Finding the pressure that gives AlAuCl4 (C2/m) a chosen band gap

The goal is the pressure at which AlAuCl4 (C2/m) has a band gap of 2.78 eV, to within 0.01 eV. Each run uses HSE06@PBE in GPAW. All crystal structures had been relaxed with PBE+D3(BJ) before these calculations. Runs are possible only at 0, 1, 2, 3 and 4 GPa.

The first run, at 0 GPa, gives 2.71 eV.

The result is too low, and the first run sat at the edge of the range. So only one direction is left. Running 1 GPa gives 2.74 eV.

A straight line through the last two runs reaches the target near 2.3 GPa. The nearest available setting is 2 GPa, which gives 2.78 eV.

This meets the target, 2.78 eV, within the tolerance. The search took three runs.